Among 15 crystals of four elements, the question is which has a formation energy of -1.9211 eV/atom, within 0.1000 eV/atom. To answer it, candidates are calculated in turn with r2SCAN in the unnamed plane-wave code.

For all candidates the mean atomic mass is known beforehand. The table below gives it.

| candidate | structure | mean atomic mass (u) |
|---|---|---|
| Sr2NiCuP2 | P-6m2 | 59.9 |
| Mg2Zn5Te6S | R3m | 83.8 |
| KAgSiO3 | C2/c | 37.2 |
| Ti4InSnC2 | P-6m2 | 56.1 |
| Li2WSnO6 | P4/m | 41.2 |
| HfTiSnN3 | I4mm | 64.5 |
| Ti4InGeC2 | P-6m2 | 50.4 |
| MnTlCuN2 | P-4m2 | 70.2 |
| BaTi2PbO6 | Amm2 | 53.6 |
| AlGa2InSb4 | Amm2 | 96.0 |
| Sc2SiSnO7 | Cm | 31.7 |
| InGaZnO4 | Imma | 44.8 |
| ZrHfCN | R3m | 73.9 |
| AlGaSiO5 | Pc | 25.6 |
| ZnCd4Te4Se | R3m | 110.4 |

To choose among the candidates, we use what earlier results for crystals of four elements show: a higher mean atomic mass mostly comes with a higher formation energy. First calculated is Sc2SiSnO7, and the result is -3.0158 eV/atom. Because this is too low, we try Ti4InSnC2, which has a higher mean atomic mass (56.1 u), and obtain -0.8355 eV/atom. Joining the last two results by a straight line, the target falls at a mean atomic mass of roughly 44.0 u. Among those left, InGaZnO4 with 44.8 u is nearest, and its result is -1.8496 eV/atom. This crystal is the one that was looked for, so the search ends here.